Which biaxial strain in the (001) plane puts the mean nearest-neighbour distance of WMo (Cmmm) where we want it

The question is at which biaxial strain in the (001) plane the mean nearest-neighbour distance of WMo (Cmmm) reaches 2.67 Å, within 0.01 Å. I answered it with LAK calculations in VASP. The choice is limited to -3.6, -2.4, -1.2 and 0 %, so any answer has to be one of those.

The run at 0 % is the starting point, and it yields 2.76 Å. The value so far is too high. Since stretching a crystal usually moves its atoms apart, the next setting to try is -1.2 %, and that gives 2.73 Å. From the last two results, a straight line hits the target at roughly -3.6 %. The nearest setting, -3.6 %, gives 2.67 Å. -3.6 % is the answer, with 2.67 Å, reached in three runs.